For ZnGaTlO4 (R3m), the pressure is varied until the volume per atom is 12.04 Å³ within 0.02 Å³. Each run is a PBEsol calculation in VASP 6.6.1. The settings open to us are limited to 0, 1.5, 3 and 4.5 GPa.

The first run, at 0 GPa, gives 12.27 Å³.

Next run: 3 GPa, chosen because the value is too high and pressure lowers the volume per atom. It gives 12.05 Å³. This is within the tolerance, so the search ends.